Finding the biaxial strain in the (001) plane that gives LiPtSi (half-Heusler) a chosen mean nearest-neighbour distance

This search looks for the biaxial strain in the (001) plane that gives LiPtSi (half-Heusler) a mean nearest-neighbour distance of 2.4707 Å, to within 0.0010 Å. Each run is a PBEsol calculation in VASP. Calculations are available only at 0, +1, +2 and +3 %.

The first run, at 0 %, gives 2.4554 Å. The last result was too low. In general, stretching a crystal usually moves its atoms apart. This led to +1 % as the next setting, with a result of 2.4603 Å.

By a linear estimate, the target lies at about +3.1 %. The run is made at +3 %, the nearest possible setting. It yields 2.4743 Å. The results at +1 % and +3 % lie on either side of the target. So +2 % is tried next. It gives 2.4669 Å. Neither +2 % nor +3 % gives a result within the tolerance, although the target of 2.4707 Å lies between them. They are neighbouring settings. The closer value, 2.4743 Å, belongs to +3 %. A straight line between the two results reaches the target at about +2.5 %.

The following table summarizes the runs. Their order is the order in which they were made.

\begin{tabular}{lr}
\hline
strain (\%) & mean nearest-neighbour distance (Å) \\
\hline
0 & 2.4554 \\
1 & 2.4603 \\
3 & 2.4743 \\
2 & 2.4669 \\
\hline
\end{tabular}